So here's the problem: for ZrPtS4 (P2/m), what biaxial strain in the (100) plane gives a strain normal to the plane of 0.7 %, to within 0.1 %? We'll work it out with PBE+D3(BJ) calculations in VASP 6.6.1. The set of possible runs is limited to -1.6, -0.8, +0.8 and +1.6 %.

So first we try +0.8 %. That gives −0.7 %.

The value so far is too low. We know that a crystal that is stretched in a plane usually gets thinner across it, so the next setting should lie on the side that corrects this. That points to −0.8 %, which gives 0.7 %. This result is within the tolerance, which ends the search.